Using PBEsol in GPAW 26.7.0, candidates among 9 crystals that contain tin are calculated one by one until one has a density of states near the Fermi level within 0.1 states/eV per atom of 1.0 states/eV per atom.

From earlier calculations, the candidates have the volumes per atom shown in the table.

```
candidate   structure  volume per atom (Å³)
HfSnS4           Cmmm                22.560
SiGeSn           Ima2                25.247
GaFe4Os2Sn       Amm2                13.335
CuAgPdSn       Pmn2_1                15.883
Na6CdSn2         C2/m                28.450
Ge6SnC           P3m1                21.113
LiSn2As2         R-3m                22.816
Ni2CuSn           R3m                12.855
Ge4SnC           P3m1                20.960
```

To choose the next candidate, use the trend seen earlier for crystals that contain tin: those with a larger volume per atom mostly have a lower density of states near the Fermi level.

The first candidate is Ge6SnC, with a density of states near the Fermi level of 0.1 states/eV per atom. That is too low, so a crystal with a smaller volume per atom comes next: GaFe4Os2Sn, with a volume per atom of 13.335 Å³. It gives 1.0 states/eV per atom. Match found. The search is complete after two runs.